# Finding a target formation energy among crystals of space group Pmm2 that contain bismuth

We are looking for a crystal among 13 crystals of space group Pmm2 that contain bismuth whose formation energy is 0.364 eV/atom, give or take 0.050 eV/atom. Each candidate is calculated separately with PBE in VASP 6.6.1.

The table below lists the mean nearest-neighbour distance of each candidate, taken from earlier calculations.

| candidate | mean nearest-neighbour distance (Å) |
|---|---|
| AuSn2BiO6 | 2.098 |
| Ni3Cu2AgBi2 | 2.630 |
| AlGaBiAs | 2.593 |
| InCu6Bi | 2.615 |
| NiCuSnBi | 2.603 |
| AlGaBiN | 2.187 |
| AlInBiAs | 2.647 |
| TaNb3Bi4 | 2.888 |
| Sr2TaBiO6 | 2.105 |
| Cu3Ag3Bi2 | 2.740 |
| Ni4BiAs3 | 2.459 |
| Ti4Al2BiSb | 2.854 |
| AlNi6Bi | 2.529 |

The choice is guided by what earlier results show for crystals of space group Pmm2 that contain bismuth: where the mean nearest-neighbour distance is larger, the formation energy is mostly higher as well. For AlInBiAs, the first crystal we try, the result is −0.102 eV/atom. That is too low, so we move to a crystal with a larger mean nearest-neighbour distance: Ti4Al2BiSb, at 2.854 Å. It gives −0.183 eV/atom. The result for Ti4Al2BiSb breaks the rule of thumb, a reminder that the mean nearest-neighbour distance is not the only factor. The search continues. We are below the target. The next crystal, TaNb3Bi4, has a larger mean nearest-neighbour distance (2.888 Å) and gives 0.365 eV/atom. This is the crystal we were looking for, so the search stops here.